### Screening of crystals that contain sodium for a target minimum direct gap

This section searches 10 crystals that contain sodium for a minimum direct gap of 1.706 eV, within 0.100 eV. Calculations are done individually with SIESTA, using AM05.

Values of formation energy for each candidate, from earlier calculations, are listed below.

| candidate | formation energy (eV/atom) |
|---|---|
| Na3Ag2Cl5 (C2/m) | -1.3075 |
| Na2AlGaS4 (I-4) | -1.1302 |
| Na3In2Cl5 (C2/m) | -1.4593 |
| NaCaLaCl6 (P312) | -2.4213 |
| Na3Li2Cl5 (C2/m) | -1.8875 |
| NaCaLaBr6 (P312) | -2.1392 |
| NaAlCd2Te4 (I-42m) | -0.4699 |
| NaLaZr2O6 (Fm-3m) | -3.1270 |
| Na2Cd3Te4 (P-43m) | -0.4664 |
| NaLi2CuO2 (I4mm) | -1.3392 |

Among crystals that contain sodium, a higher formation energy has mostly been found together with a smaller minimum direct gap in earlier results. This trend is used to select candidates.

The first candidate is NaCaLaBr6. Its minimum direct gap comes out as 3.701 eV. Above target. Next is Na2Cd3Te4, with a higher formation energy (-0.4664 eV/atom). Result: 1.037 eV. Fitting a straight line to the last two points, the target corresponds to a formation energy near -0.8865 eV/atom. Na2AlGaS4, at -1.1302 eV/atom, is the nearest candidate left and yields 3.170 eV. A linear estimate from the last two results gives a formation energy of roughly -0.6746 eV/atom. The closest remaining candidate is NaAlCd2Te4 (-0.4699 eV/atom), with a result of 1.273 eV. The search ends without a match. Based on the results so far and the selection rule, the wanted crystal should have a formation energy between -1.1302 eV/atom and -0.4699 eV/atom, but none of the remaining candidates falls in that range. The closest result was that of NaAlCd2Te4, at 1.273 eV.